The aim here is a strain normal to the plane of -0.7 % for V (bcc), accurate to 0.1 %, and the setting to vary is the biaxial strain in the (001) plane. All runs use PET-MAD-S 1.6 in UPET 0.3.1. We should keep in mind that runs can only be made at the following settings: -1, -0.5, +0.5 and +1 %.

The first calculation is done at +0.5 %. It gives -0.5 %. The value so far is too high. Since a crystal that is stretched in a plane usually gets thinner across it, the next setting should lie on the side this indicates, and so we take +1 %, which gives -1.0 %. Between the neighbouring settings +0.5 % and +1 % the result passes the target of -0.7 %, yet neither run falls within the tolerance. The best we have is +0.5 %, which gives -0.5 %. If we interpolate linearly, the target corresponds to about +0.70 %.